Goal: a volume per atom of 11.7 Å³, within 0.1 Å³, among 11 crystals that contain iridium. Method: r2SCAN in the unnamed code, applied to one candidate after another. The candidates and their known mean atomic mass:

```
candidate	structure	mean atomic mass (u)
NiIr11	P-6m2	181.09
VIrRuGe	P4mm	104.22
CuAgIrRu	P3m1	116.18
Ti2Pt3Ir3B2	P4mm	127.93
Ir3RuO8	Immm	67.14
InIrO4	I4_1md	61.84
PdIrSi	P-62m	108.91
Mn3AlIr4	Im-3m	120.08
CuIrMo2	P4mm	111.92
Ni3Pd2Ir3Si8	Cm	74.39
IrRuWMo	Pmmm	143.27
```

Earlier results on crystals that contain iridium help here. Where the mean atomic mass is higher, the volume per atom is mostly larger. The next candidate is chosen on this basis.

Starting with Ti2Pt3Ir3B2, we obtain 14.5 Å³.

The result is too high. InIrO4 has a lower mean atomic mass, namely 61.84 u. It comes out at 11.7 Å³.

This is the crystal we were looking for. Its result matches the target, 11.7 Å³.